Task for Mg7ZnO8 (P2/m): tune the pressure until the volume per atom hits 9.50 Å³, within 0.01 Å³. All runs use SevenNet-0 in SevenNet 0.13.0. The setup allows runs at 0, 1.5, 3 and 4.5 GPa and at no other settings.

We begin with 0 GPa, which yields 9.70 Å³.
We know that pressure lowers the volume per atom. With the value too high, the next setting is 1.5 GPa, and it returns 9.60 Å³.
A straight line through the last two runs reaches the target at about 3.0 GPa. The nearest available setting is 3 GPa, and it gives 9.50 Å³.
That lies close enough to 9.50 Å³, and the search ends after three runs.

The following table collects the runs above in chronological order.

| pressure (GPa) | volume per atom (Å³) |
|---|---|
| 0 | 9.70 |
| 1.5 | 9.60 |
| 3 | 9.50 |